At which strain along [100] under uniaxial stress does the band gap of Ga3AlAs4 (Pmm2) come to 0.576 eV, within 0.010 eV? We answer this with PBEsol calculations in GPAW. At present, runs can be done only at 0, +1, +2 and +3 %.

Starting at 0 % gives 0.723 eV. Since the first run, at an extreme setting, came out too high, settings on only one side are left. Next: +2 %, giving 0.582 eV. This is within tolerance of the target, so the search ends.